Using PBEsol in VASP, I searched for the biaxial strain in the (001) plane at which Ti2ZnPd (P4/mmm) has a density of 7.434 g/cm³, within 0.004 g/cm³. Settings other than -3, -2, -1 and 0 % could not be run, so only those values are covered.

At 0 %, the first calculation comes out at 7.354 g/cm³. Here the physics helps: stretching a crystal usually lowers its density. With the current value too low, the search moves to -2 %, giving 7.414 g/cm³.

Based on a straight line through the previous two runs, about -2.7 % should do it. Running at -3 %, the nearest option, gives 7.434 g/cm³. Close enough: the result is within tolerance, and three runs were needed in total.